### A screen of crystals that contain zinc by band gap

Here the question is which of 9 crystals that contain zinc gives a band gap of 1.864 eV. A deviation of 0.060 eV is allowed. The band gap is calculated candidate by candidate, using PBEsol in Quantum ESPRESSO 7.5.

The table below shows the mean nearest-neighbour distance for each candidate. These values come from earlier calculations.

```
candidate    structure  mean nearest-neighbour distance (Å)
La3Zn       Cu3Au type                               3.4344
ZnGeO3            C2/c                               1.8074
LiZnCu2        Heusler                               2.4909
Zn2CdSeS2        I-4m2                               2.3853
Sr3ZnFe2O6      P4/mmm                               2.1124
Y2Zn2AuPt         P4mm                               2.8249
ZnCdSn4O10        Amm2                               2.0337
NaZnHBr2          Pmmm                               2.4001
ZnCd3Se2S2          Cm                               2.4548
```

The choice is guided by earlier results. In crystals that contain zinc, the mean nearest-neighbour distance and the band gap mostly move in opposite directions. A larger mean nearest-neighbour distance points to a smaller band gap.

1. The first candidate is La3Zn. Its band gap comes out at 0.000 eV.
2. This lies below the target. A smaller mean nearest-neighbour distance should help. Sr3ZnFe2O6 is taken next, with a mean nearest-neighbour distance of 2.1124 Å. The result is 0.000 eV.
3. The result is below the target. A crystal with a smaller mean nearest-neighbour distance is needed. ZnGeO3 has a mean nearest-neighbour distance of 1.8074 Å, and it gives 1.833 eV.

This is the crystal we were looking for.